## Matching a desired formation energy within crystals that contain tellurium

A crystal with a formation energy of −0.4663 eV/atom, within 0.0100 eV/atom, is sought among 10 crystals that contain tellurium. One candidate at a time is calculated with PET-OMat-S+D3(BJ) in UPET 0.3.1. The mean atomic mass of each candidate is already known and is listed below.

| candidate | structure | mean atomic mass (u) |
|---|---|---|
| Cd3HgTeSe2S | Cm | 107 |
| Sb2Te2S | R3m | 106 |
| Cd4Te2SeS | Pmm2 | 102 |
| Cd6TeS5 | C2 | 80 |
| Hg3Te2Se | I-4m2 | 156 |
| Al4Te2SeS | P3m1 | 59 |
| Hg4Te3S | P-43m | 152 |
| AlGaIn2Te4 | P3m1 | 105 |
| BiSbTe3 | R-3m | 143 |
| AlGaCu2Te4 | I-4 | 92 |

Earlier results for crystals that contain tellurium show that those with a higher mean atomic mass mostly have a higher formation energy. This guides the choice among the candidates.

Starting with Hg4Te3S, the result is −0.0992 eV/atom. Since the value is too high, AlGaCu2Te4 is taken next for its lower mean atomic mass of 92 u. The result is −0.2295 eV/atom. Too high a result calls for a lower mean atomic mass. The candidate Al4Te2SeS, at 59 u, gives −0.4751 eV/atom. This crystal meets the target within the tolerance. The search is complete.